Task: find, among 8 crystals of space group I-4 that contain sulfur, a crystal whose minimum direct gap is 1.667 eV (tolerance 0.080 eV). Method: PBEsol, program: VASP 6.6.1, one candidate per run.

Previous calculations provide the formation energy of all candidates. They are collected in the following table.

| candidate | formation energy (eV/atom) |
|---|---|
| MgZn4S5 | −0.928 |
| YPS4 | −0.930 |
| Li2ZnSiS4 | −1.036 |
| Cu2GePbS4 | −0.293 |
| AlAgSiS4 | −0.722 |
| MgHg4S5 | −0.417 |
| MgCd4S5 | −0.778 |
| CdCuAgSiS4 | −0.501 |

For crystals of space group I-4 that contain sulfur, earlier results indicate that the minimum direct gap is mostly smaller where the formation energy is higher. The choice of candidates follows this trend. For AlAgSiS4, the first candidate, the calculated minimum direct gap is 3.009 eV. To lower the result, MgHg4S5 is taken next, with a higher formation energy of −0.417 eV/atom. It gives 0.175 eV. Linear estimate: formation energy about −0.578 eV/atom. Nearest remaining candidate: CdCuAgSiS4, −0.501 eV/atom. Result: 0.905 eV. After three runs, the search stops here. The rule and the results so far place the formation energy of the wanted crystal between −0.722 eV/atom and −0.501 eV/atom. No untried candidate has a formation energy in that range. The closest value came from CdCuAgSiS4, with 0.905 eV.